To find a crystal with a minimum direct gap of 2.7 eV (within 0.1 eV) among 8 crystals of three elements, I ran DD-r2SCANH calculations in the unnamed code, one candidate after another. I should mention that the crystal structures were relaxed beforehand with r2SCAN+D3(BJ), not with the method used here. The mean atomic mass of every candidate is already known and is listed below.

```
candidate,structure,mean atomic mass (u)
GaInS3,Cmc2_1,56.14
ZnH6C2,P2_1/c,10.61
GaInTe3,Cmc2_1,113.47
H2Se6C7,P-1,37.33
HfTiO6,Pm,40.29
H2C7S6,P-1,18.56
HfTiS6,Pm,52.34
H10C15O2,P-1,8.23
```

I chose candidates with one trend in mind: in earlier results for crystals of three elements, those with a higher mean atomic mass tend to have a smaller minimum direct gap.

The first candidate was H10C15O2, with a minimum direct gap of 3.5 eV. Too high, so I moved to a crystal with a higher mean atomic mass, namely H2C7S6 (18.56 u), which gave 2.7 eV. This crystal fits the target, so no further candidates needed checking.